Searching crystals of space group C2/m for a chosen mean nearest-neighbour distance

Among 13 crystals of space group C2/m, find one with a mean nearest-neighbour distance of 2.62 Å to within 0.04 Å. Each candidate needs its own r2SCAN calculation in the unnamed plane-wave code.

For each candidate we already have the mean atomic mass:

| candidate | mean atomic mass (u) |
|---|---|
| Ta2Nb3C5 | 70.07 |
| Mg2ZnC3N6 | 19.51 |
| Zr6C5 | 55.22 |
| Ti2NiS4 | 40.38 |
| ScInN2 | 46.95 |
| Nb3WO8 | 49.21 |
| Cd2As2O7 | 44.24 |
| CaAu2Sn2 | 134.29 |
| BaSe3 | 93.56 |
| Sr4NbAlO8 | 42.74 |
| Co3PtSi8 | 49.71 |
| Sr4MnPdO6 | 50.65 |
| K2WO4 | 46.58 |

For crystals of space group C2/m, earlier results link mean atomic mass and mean nearest-neighbour distance. Where the mean atomic mass is higher, the mean nearest-neighbour distance is mostly larger too. That steers the search. Start with Sr4MnPdO6. The calculated mean nearest-neighbour distance is 2.15 Å. This is below the target. Next comes BaSe3, whose mean atomic mass is higher: 93.56 u. It gives 2.83 Å. A straight line through the last two results puts the target at a mean atomic mass of about 80.31 u. Of the candidates left, Ta2Nb3C5 comes nearest, at 70.07 u, and it gave 2.22 Å. After three runs, the search stops without finding the crystal. The results and the guiding rule point to a mean atomic mass between 70.07 u and 93.56 u. No candidate left untried lies in that interval. The nearest was BaSe3, with 2.83 Å.